Selection from crystals of three elements by effective electron mass

Among 11 crystals of three elements, the aim is an effective electron mass of 2.4 mₑ (tolerance 0.1 mₑ). Candidates are calculated one by one using PBEsol+D3(BJ) in GPAW. Prior relaxation of the structures used PBEsol. The candidates and their band gap, as obtained in earlier calculations, are:

| candidate | band gap (eV) |
|---|---|
| GeSn3Se8 (C2) | 1.112 |
| Al3AsP2 (P3m1) | 1.248 |
| NaNO3 (R-3c) | 3.034 |
| Cd3Te2Se (Imm2) | 0.469 |
| ZnSiO3 (C2/m) | 2.825 |
| B2SbP (P-4m2) | 0.493 |
| BaCaH4 (Pmn2_1) | 2.112 |
| B4Sb3P (P-43m) | 0.769 |
| SrZn2P2 (P-3m1) | 0.722 |
| NaClO3 (P2_1/m) | 5.042 |
| MgZn2Se3 (P3m1) | 1.439 |

Guided by earlier results for crystals of three elements, in which the effective electron mass is mostly larger where the band gap is larger, the search proceeds accordingly.

For GeSn3Se8, the first candidate, the effective electron mass comes out as 0.2 mₑ.

The value is too low. Next comes NaClO3, with a larger band gap of 5.042 eV, giving 2.5 mₑ.

With the target of 2.4 mₑ met, this crystal is the one sought, found after two runs.